## Search over share of S replaced by Se for a target lattice parameter b of VWS4 (single layer)

It is to be determined at which share of S replaced by Se the lattice parameter b of VWS4 (single layer) is 5.5357 Å, with a tolerance of 0.0100 Å. r2SCAN calculations in the unnamed plane-wave code are used for this. The choice of setting is confined to 0, 25, 50, 75 and 100 %, as runs cannot be performed anywhere else.

A first run was made at 100 %, giving 5.8026 Å.

Since the first run, at an extreme setting, gave a value that was too high, the settings on one side only are left. The next run is made with 50 %, giving 5.6428 Å.

Drawing a straight line through the last two results gives about 16 % for the target. At 25 %, the nearest setting available, 5.5867 Å was found.

The linear estimate based on the last two runs is about 2 %. Since 0 % is the nearest available setting, it was chosen, giving 5.5314 Å.

The result lies within the tolerance of the target, and no further runs are made. In total, four runs were required.